Which of 11 crystals that contain iodine has a maximum zone-centre phonon frequency without LO shift of 75.5 cm⁻¹, within 10.0 cm⁻¹? To answer this, we calculate the maximum zone-centre phonon frequency without LO shift of one candidate after another with PET-MAD-S 1.6+D3(BJ) in UPET 0.3.1.

The mean nearest-neighbour distance of each candidate is known from earlier calculations and is listed in the following table.

| candidate | structure | mean nearest-neighbour distance (Å) |
|---|---|---|
| ZrHfI8 | P2 | 2.770 |
| ScSbI6 | R3 | 2.906 |
| SnPb3I8 | P2/m | 3.216 |
| RbI | CsCl type | 3.790 |
| CsPbI3 | cubic perovskite | 3.411 |
| InSbI6 | R3 | 2.941 |
| MgScS2I | I-4m2 | 2.552 |
| BiSbI6 | R3 | 3.034 |
| As4Se3SI4 | Pm | 2.575 |
| Bi4Se3SI4 | Pm | 2.868 |
| HgIF | P-4m2 | 2.516 |

For crystals that contain iodine, earlier results indicate that the maximum zone-centre phonon frequency without LO shift is mostly lower where the mean nearest-neighbour distance is larger. The choice of candidate is guided accordingly. For HgIF, the first candidate, the maximum zone-centre phonon frequency without LO shift is found to be 355.6 cm⁻¹. Since the value is too high, the next candidate should have a larger mean nearest-neighbour distance. We choose CsPbI3 (3.411 Å), which gives 88.3 cm⁻¹. The result exceeds the target. We therefore turn to RbI, whose mean nearest-neighbour distance is larger at 3.790 Å, and obtain 69.5 cm⁻¹. The result matches the target of 75.5 cm⁻¹ within the tolerance, so this is the crystal we were looking for.